# Locating a target c-axis lattice thermal conductivity at 300 K within a set of crystals of space group P-3m1

We sought which of 9 crystals of space group P-3m1 has a c-axis lattice thermal conductivity at 300 K of 8.99 W/(m K), within 0.20 W/(m K), calculating the c-axis lattice thermal conductivity at 300 K one candidate at a time with PET-OMAD-S in UPET. The following table collects the transverse speeds of sound of the candidates, which are known from earlier calculations.

| candidate | transverse speed of sound (km/s) |
|---|---|
| Sr2CaO3 | 3.60 |
| Sc2GaN3 | 4.44 |
| Sc2AlN3 | 5.86 |
| SrZn2N2 | 3.64 |
| Sc2InN3 | 4.42 |
| CaMg2As2 | 3.23 |
| CaCd2As2 | 2.25 |
| CaZn2P2 | 3.26 |
| SrMg2As2 | 3.02 |

In earlier results for crystals of space group P-3m1, crystals with a higher transverse speed of sound mostly had a higher c-axis lattice thermal conductivity at 300 K as well, which guides the selection here.

For the first candidate, CaMg2As2, the calculation gives 4.76 W/(m K). As the result is too low, Sc2InN3 was taken next because of its higher transverse speed of sound, 4.42 km/s, and it gives 9.20 W/(m K). Being too high, this led us to a candidate with a lower transverse speed of sound, namely Sr2CaO3 (3.60 km/s), for which the calculation gives 5.55 W/(m K). Being too low, this led us to a candidate with a higher transverse speed of sound, namely SrZn2N2 (3.64 km/s), for which the calculation gives 8.96 W/(m K). This matches the target of 8.99 W/(m K) within the tolerance, so this crystal is the one in question.